Runs with PBE+rVV10L in VASP search for the thickness of a film with (110) faces that brings the minimum direct gap of GaSb (zinc blende) to 0.377 eV, within 0.040 eV. Before these calculations, all structures had been relaxed with PBE. Runs are possible only at 4.4, 8.8, 13.2 and 17.6 Å.

Run one: 8.8 Å, giving 0.823 eV. That is too high. One run cannot show which way to go, so a second one follows at 13.2 Å. It gives 0.514 eV. Going the same way, the search continues at 17.6 Å. Result: 0.363 eV. Close enough to 0.377 eV. The search stops after three runs.